## Ni3Si (Cu3Au type): choosing the thickness of a film with (111) faces to reach a target surface energy

This section describes a search: at which thickness of a film with (111) faces does the surface energy of Ni3Si (Cu3Au type) come to 1.849 J/m², within 0.004 J/m²? The calculations were done with PBE, using GPAW 26.7.0. For this question the available settings are 4, 6.1, 8.1 and 10.1 Å. Intermediate values cannot be run.

At 10.1 Å, the first calculation gives 1.906 J/m². Because the first run already sat at the end of the range and came out too high, every remaining setting lies on one side of it. We therefore continued with 6.1 Å and obtained 1.850 J/m². This is within the tolerance, so the search ends here.